**Crystals of four elements screened for a given effective electron mass**

Among 10 crystals of four elements, we looked for a crystal with an effective electron mass of 0.245 mₑ, within 0.020 mₑ. Each candidate was calculated separately with LDA in CP2K 2026.2. We started from the band gap of the candidates, which earlier calculations had already provided, as given below.

```
candidate    structure  band gap (eV)
Al2GaInSb4          Cm            0.5
YAl2InN4          C2/m            1.8
Bi2PICl2        Pmn2_1            0.8
AlGaAg2Te4         I-4            0.7
Sc3AlGa4As8         Pm            0.8
Mg4PbTe4Se         R3m            1.3
CaLa2TiO6       P2_1/c            3.3
Al2BAs2P         I-4m2            0.7
Sc2AlInN4         Pmmm            0.7
Y6ScInN8          C2/m            0.4
```

We used a trend seen in earlier results for crystals of four elements: a larger band gap mostly went with a larger effective electron mass.

1. We started with Bi2PICl2, which gave 0.502 mₑ.
2. The result was above the target, and we moved to a smaller band gap with Y6ScInN8 (0.4 eV), which gave 0.258 mₑ.

This was the crystal in question, found after two runs.